Here the strain normal to the plane of AgCl (rock salt) should come out at −4.69 %, within 0.50 %. The unknown is the biaxial strain in the (110) plane. We search for it with PBEsol runs in VASP 6.6.1. Only a fixed set of settings is allowed: -3, -1.5, +1.5 and +3 %.

The first run is at −1.5 %. It gives 2.39 %. The current value is too high. It is known that a crystal that is stretched in a plane usually gets thinner across it. This points towards +3 %, which gives −4.41 %. The target is met, so the search finishes.